Among 9 films with (110) faces that contain oxygen, which one reaches a surface energy of 2.6 J/m² within 0.1 J/m²? SevenNet-l3i5+D3(BJ) calculations in SevenNet test one candidate at a time. The mean nearest-neighbour distance of each candidate is known from earlier calculations and is listed below.

\begin{tabular}{lrrr}
\hline
candidate & crystal structure & film & mean nearest-neighbour distance (Å) \\
\hline
TaRhO4(110) & I4\_1md & 9.5 Å & 1.9400 \\
TiO2(110) & Pbcn & 7.0 Å & 1.8334 \\
Ta2O5(110) & Cmmm & 7.4 Å & 1.8875 \\
MgO(110) & rock salt & 13.5 Å & 2.0676 \\
GeO2(110) & rutile & 9.5 Å & 1.8626 \\
Ca2Ti2MnO8(110) & C2/m & 5.2 Å & 1.9164 \\
ZrHfO4(110) & I4\_1/a & 5.4 Å & 2.0684 \\
In2Si2O7(110) & C2/m & 5.2 Å & 1.7321 \\
HfSiO4(110) & F-43m & 5.9 Å & 1.6883 \\
\hline
\end{tabular}

Among films with (110) faces that contain oxygen, a larger mean nearest-neighbour distance has mostly gone with a higher surface energy in earlier results, and the search uses this as a guide. Starting with TiO2(110), the result is 1.1 J/m². Too low, so the search moves to a larger mean nearest-neighbour distance. The choice is MgO(110), with 2.0676 Å, which gives 2.6 J/m². Its result meets the target of 2.6 J/m² within the tolerance, and the search among the crystals ends.